Screening crystals of space group C2/m for a given density

Using CHGNet 0.3.0 in the chgnet package, the density is calculated for candidates from a set of 11 crystals of space group C2/m, one after another, until one reaches 3.7 g/cm³ within 0.2 g/cm³. The following table gives the known mean atomic mass of every candidate.

<table>
<tr><th>candidate</th><th>mean atomic mass (u)</th></tr>
<tr><td>Rb4PdPtC4</td><td>69.14</td></tr>
<tr><td>Mg2As2O7</td><td>28.22</td></tr>
<tr><td>Na2FeCoF6</td><td>27.47</td></tr>
<tr><td>TaW6</td><td>183.43</td></tr>
<tr><td>NbO2</td><td>41.63</td></tr>
<tr><td>Na2RuO3</td><td>32.51</td></tr>
<tr><td>Gd2O3</td><td>72.50</td></tr>
<tr><td>Zr5HfN6</td><td>59.89</td></tr>
<tr><td>Sc2AlIn2N5</td><td>41.66</td></tr>
<tr><td>In2Si2O7</td><td>36.16</td></tr>
<tr><td>ZrTi2N3</td><td>38.16</td></tr>
</table>

For crystals of space group C2/m, earlier results show a general trend: where the mean atomic mass is higher, the density is mostly higher. This trend guides the choice.

Starting with Na2RuO3, the search obtains a density of 4.6 g/cm³. The result lies above the target, so the search turns to Na2FeCoF6, whose mean atomic mass of 27.47 u is lower. Its calculated value is 3.7 g/cm³. That result is within the tolerance, so this is the crystal that was sought.